The band gap of 13 crystals of space group I4_1/amd is to be calculated with PBE in FLEUR MaX-R8.1, one candidate at a time, until one meets 1.976 eV within 0.100 eV. All structures had previously been relaxed with PBEsol, a different method from the one used for the properties.

The table below gives the known mean atomic mass of each candidate.

| candidate | mean atomic mass (u) |
|---|---|
| SnO2 | 50 |
| LuAgS2 | 87 |
| SiO2 | 20 |
| Ge | 73 |
| LiInO2 | 38 |
| GeO2 | 35 |
| FeCo | 57 |
| ScInN2 | 47 |
| MoB | 53 |
| ZrHfN2 | 74 |
| TaNbN2 | 75 |
| HfTiC2 | 63 |
| LiGaO2 | 27 |

Since earlier results for crystals of space group I4_1/amd show a higher mean atomic mass mostly accompanying a smaller band gap, the search among them relied on this tendency. The first candidate is LiGaO2, whose band gap comes out as 3.412 eV. The result is above the target, so ScInN2, with a higher mean atomic mass of 47 u, is calculated next and gives 1.568 eV. Following a linear estimate of about 43 u for the mean atomic mass, we choose LiInO2, the closest remaining candidate at 38 u, and obtain 2.014 eV. This is the crystal that was sought, and the search ends here.